Which of the 15 crystals of space group P-3m1 reaches an effective electron mass of 0.41 mₑ, within 0.02 mₑ, follows from calculations with PBE in Quantum ESPRESSO, run for one candidate at a time.

The following table gives the minimum direct gap of each candidate from earlier calculations.

| candidate | minimum direct gap (eV) |
|---|---|
| Cs2PtC2 | 1.3 |
| ScInN2 | 1.2 |
| MgZn5O6 | 1.2 |
| CsCu3S2 | 1.8 |
| Ca2PbCl6 | 4.2 |
| KTlCl2 | 3.7 |
| AlGaCu2O4 | 2.0 |
| Na2ZrWCl6 | 0.5 |
| KTlI2 | 3.0 |
| KLiCu2Te2 | 0.7 |
| KTlBr2 | 3.2 |
| YScAl2O6 | 4.1 |
| K2ZrWCl6 | 0.5 |
| Sc2GaInO6 | 2.1 |
| MgPb2S3 | 0.8 |

The search relies on a trend from earlier results for crystals of space group P-3m1: where the minimum direct gap is larger, the effective electron mass is mostly larger as well.

The first candidate is MgZn5O6. Its effective electron mass is 0.20 mₑ. Too low. A candidate with a larger minimum direct gap follows, namely KTlI2 at 3.0 eV, and yields 0.38 mₑ. A linear estimate from the last two results places the target near a minimum direct gap of 3.3 eV. The closest candidate left is KTlBr2, at 3.2 eV, which yields 0.41 mₑ. With this match, the search concludes after three runs.